Question: which of the 13 crystals of space group R3 has a formation energy of −2.854 eV/atom, within 0.100 eV/atom? The formation energy is calculated with LDA in VASP 6.6.1, one candidate at a time. Mean nearest-neighbour distance of the candidates, from earlier calculations:

| candidate | mean nearest-neighbour distance (Å) |
|---|---|
| Al3GaO6 | 1.86 |
| Mg2SiGeO6 | 1.84 |
| MgHfBi2O6 | 2.09 |
| KNaTaNbO6 | 2.07 |
| Fe4Si3Pb | 2.32 |
| Al3GaSe6 | 2.50 |
| Lu2AlGaO6 | 1.97 |
| Al3GaS6 | 2.36 |
| ZrTiMn2O6 | 1.97 |
| Os4Si3Ge | 2.39 |
| Hg6TeSe5 | 2.64 |
| AlGa2InSe6 | 2.52 |
| Fe4Si3C | 2.06 |

Among crystals of space group R3, a larger mean nearest-neighbour distance has mostly gone with a higher formation energy in earlier results. The choice of candidate follows this trend.

Run 1, Hg6TeSe5: −0.171 eV/atom. Too high. Next candidate, smaller in mean nearest-neighbour distance: MgHfBi2O6 (2.09 Å), with −2.561 eV/atom. The last two results, joined by a straight line, place the target near a mean nearest-neighbour distance of 2.02 Å. Fe4Si3C, with 2.06 Å, comes nearest and gives −0.326 eV/atom. Result for Fe4Si3C: further from the target, against expectation from mean nearest-neighbour distance. The search continues nonetheless. Since the last result is too high, the next candidate has a smaller mean nearest-neighbour distance: Mg2SiGeO6, at 1.84 Å, giving −2.871 eV/atom. This crystal is the one sought, and the search ends.